# Electron affinity across films that contain boron: locating a match

One candidate at a time, LDA calculations in VASP give the electron affinity of 11 films that contain boron until one reaches 3.78 eV, within 0.09 eV. Geometries were taken from PBE relaxations done before these calculations.

Candidates and their band gap, from earlier calculations:

| candidate | crystal structure | film | band gap (eV) |
|---|---|---|---|
| B7P5N2(110) | – | 11 Å, N at the surface | 0.317 |
| LaBO3(010) | P2_1/m | 10.3 Å | 3.669 |
| B7As2P5(110) | – | 11 Å, As at the surface | 0.250 |
| LiGeBO4(100) | I-4 | 11.4 Å | 3.314 |
| AlBN2(11-20) | P3m1 | 8.6 Å | 2.677 |
| BN(110) | zinc blende | 10.3 Å | 2.356 |
| BP(10-10) | wurtzite | 16.6 Å | 0.407 |
| Ca3BN3(110) | P4/mmm | 10.1 Å | 0.720 |
| AlB2N3(100) | Imm2 | 4.1 Å | 1.122 |
| B2PN(11-20) | R3m | 5.8 Å | 1.091 |
| AlBAs2(110) | C2/m | 3.5 Å | 0.223 |

For films that contain boron, a larger band gap has mostly come with a smaller electron affinity in earlier results, and the choice uses this.

The first candidate is B7As2P5(110). Its electron affinity comes out as 5.22 eV.

To bring the value down, the next candidate has a larger band gap: BN(110) (2.356 eV). It returns 4.60 eV.

The last result is above the target, so the search moves to a larger band gap. LaBO3(010), with 3.669 eV, gives 3.04 eV.

Joining the last two results by a straight line points to a band gap of roughly 3.046 eV. LiGeBO4(100) lies nearest with 3.314 eV and yields 4.21 eV.

The search ends without a match. Judging by the results so far and the rule behind the search, the wanted crystal should have a band gap between 3.314 eV and 3.669 eV. None of the untried candidates falls in that range. The closest result was that of LiGeBO4(100), at 4.21 eV.